This search finds the biaxial strain in the (001) plane that gives SiGeO4 (I4_1md) a maximum zone-centre phonon frequency without LO shift of 914 cm⁻¹, within 6 cm⁻¹. Each run is an r2SCAN calculation in the unnamed code. Only the settings -3, -1.5, 0, +1.5 and +3 % can be computed.

The first run, at -1.5 %, gives 946 cm⁻¹.

The value lies above the target. With one point the direction is unknown, so a second run follows at 0 %, giving 914 cm⁻¹. The result lies close enough to 914 cm⁻¹, within the tolerance, and the search is complete.